### The density of crystals of space group I4/mmm: locating a chosen value

Which of 14 crystals of space group I4/mmm has a density of 4.20 g/cm³, within 0.20 g/cm³? The density is calculated with SevenNet-0 in SevenNet for one candidate at a time. The table below lists the mean atomic mass, already known, for each candidate.

\begin{tabular}{lr}
\hline
candidate & mean atomic mass (u) \\
\hline
BaZn2As2 & 83.6 \\
Nb2Si2C3 & 39.7 \\
Ca2SiO4 & 24.6 \\
CrFeRh2 & 78.4 \\
Ge2SnTe3 & 107.8 \\
Ba2CuWO6 & 61.8 \\
SrZn2Ge2 & 72.7 \\
ScZn2Ge2 & 64.2 \\
BaFe2P2 & 62.2 \\
Rb2HfI2Cl4 & 82.8 \\
MnAl4Ni & 36.9 \\
Al6CoNi2 & 37.6 \\
LaAu2Si2 & 117.8 \\
HfNi2Si2 & 70.4 \\
\hline
\end{tabular}

Among crystals of space group I4/mmm, a higher mean atomic mass has mostly gone with a higher density in earlier results, and this guides the search. The search starts with CrFeRh2, which gives 9.86 g/cm³. With the result above the target, Ca2SiO4 is chosen for its lower mean atomic mass of 24.6 u. It gives 3.77 g/cm³. By a linear estimate from the last two results, the target corresponds to a mean atomic mass of about 28.4 u. The closest remaining candidate, MnAl4Ni at 36.9 u, gives 3.98 g/cm³. Taking a straight line through the last two results, a mean atomic mass of about 49.8 u should meet the target. This makes Nb2Si2C3, at 39.7 u, the next choice, and it gives 5.67 g/cm³. Since the result is too high, the next candidate has a lower mean atomic mass. This is Al6CoNi2, at 37.6 u, and it gives 4.18 g/cm³. Since this is within the tolerance of the target value, this crystal is the one that was looked for, found after five runs.